The question is which of 11 crystals that contain carbon reaches a maximum zone-centre phonon frequency without LO shift of 713.1 cm⁻¹ within 10.0 cm⁻¹. Each candidate gets its own PBE calculation in CP2K 2026.2. I list the mean nearest-neighbour distance of each candidate here, as known from earlier calculations.

<table>
<tr><th>candidate</th><th>structure</th><th>mean nearest-neighbour distance (Å)</th></tr>
<tr><td>Zr2HfCN2</td><td>P3m1</td><td>2.2952</td></tr>
<tr><td>Si2Ge2PbC</td><td>Imm2</td><td>2.2497</td></tr>
<tr><td>HfSiSnC</td><td>Pmm2</td><td>2.1859</td></tr>
<tr><td>Al2CS</td><td>R3m</td><td>2.0388</td></tr>
<tr><td>ZrSiC2</td><td>P-4m2</td><td>2.0107</td></tr>
<tr><td>ZrSiC2</td><td>R3m</td><td>1.9832</td></tr>
<tr><td>TaC</td><td>WC type</td><td>2.2687</td></tr>
<tr><td>Ta2C</td><td>CdI2 type</td><td>2.1876</td></tr>
<tr><td>Al2CO</td><td>R3m</td><td>1.9203</td></tr>
<tr><td>Si4SnC5</td><td>I-4m2</td><td>1.9345</td></tr>
<tr><td>Ge3C</td><td>P-4m2</td><td>2.2019</td></tr>
</table>

Among crystals that contain carbon, a larger mean nearest-neighbour distance has mostly gone with a lower maximum zone-centre phonon frequency without LO shift in earlier results, so I let that guide which candidate to try.

My first calculation is for Si4SnC5. The result is 868.0 cm⁻¹.

The result is too high. Next is Al2CS, whose mean nearest-neighbour distance is larger at 2.0388 Å, and it gives 718.6 cm⁻¹.

This crystal meets the target within the tolerance, and I stopped after two runs.